### Biaxial strain in the (0001) plane and the phonon-limited resistivity at 300 K of TiB2 (P6/mmm)

At which biaxial strain in the (0001) plane does the phonon-limited resistivity at 300 K of TiB2 (P6/mmm) reach 7.4 μΩ cm, within 0.1 μΩ cm? Calculations with r2SCAN in the unnamed code answer this. Only the settings -1, 0, +1 and +2 % are available for runs.

We start at 0 %. The result is 6.9 μΩ cm. This lies below the target. To learn which way to go, a second run follows at +2 %. It yields 7.9 μΩ cm. Drawing a straight line through the last two results gives about +1.0 %. The run at +1 %, the nearest setting, yields 7.5 μΩ cm. This matches the target within the tolerance, so the search ends after three runs.